Which of 11 crystals that contain gallium has an elastic constant C13 of 38 GPa, within 3 GPa? We answer this by calculating one candidate at a time with PET-OMat-S in UPET.

The following table gives, for each candidate, the mean nearest-neighbour distance as found in earlier calculations.

| candidate | mean nearest-neighbour distance (Å) |
|---|---|
| SrZnGaPt (R3m) | 2.74 |
| AlGa2As3 (R3) | 2.48 |
| Ga5Mo2 (P4/mbm) | 2.69 |
| LaAlGa (P-6m2) | 2.81 |
| Y2ScGaN4 (P-42m) | 2.11 |
| BaZrGa2O6 (P4/mmm) | 2.08 |
| ScGaInN3 (P3m1) | 2.23 |
| GaIn2As3 (P3m1) | 2.59 |
| Al2GaBN4 (I-4) | 1.74 |
| Ga2SbP (P-4m2) | 2.50 |
| NaGaS2 (I-42d) | 2.43 |

Earlier results for crystals that contain gallium show that those with a larger mean nearest-neighbour distance mostly have a lower elastic constant C13. This guides the choice of the next candidate.

For Ga5Mo2, the first candidate, the elastic constant C13 is 76 GPa.

We are above the target and go to a larger mean nearest-neighbour distance: the calculation for LaAlGa, with a mean nearest-neighbour distance of 2.81 Å, yields 36 GPa.

This value matches the target of 38 GPa, so the crystal is the one sought, and we stop here.